AlAs (rock salt): solving for the thickness of a film with (001) faces at a wanted work function

Question: at what thickness of a film with (001) faces does the work function of AlAs (rock salt) reach 4.792 eV, within 0.006 eV? I answered this with PBE calculations in VASP. There are no runs outside 8, 10.6, 13.3 and 15.9 Å, so intermediate settings cannot be checked.

First run, at 10.6 Å: 4.748 eV.
Below the target, and one run cannot tell which way to move. At 8 Å: 4.793 eV.
That is close enough to 4.792 eV to be within the tolerance, so no further runs are needed.